Finding the biaxial strain in the (0001) plane that gives Ta2Nb3N5 (P-6m2) the wanted in-plane stress

This memo describes a search for the biaxial strain in the (0001) plane at which Ta2Nb3N5 (P-6m2) has an in-plane stress of 10.5 GPa, within 2.0 GPa. Each run is a calculation with PBEsol in VASP 6.6.1. Calculations can be run only at the following settings: -2.4, -1.2, +1.2 and +2.4 %.

A first run at −1.2 % gives −10.0 GPa. The value so far is too low. Since more stretching needs more tensile stress, the next run moves to +1.2 %, which gives 9.1 GPa. This meets the tolerance, and no further runs are needed.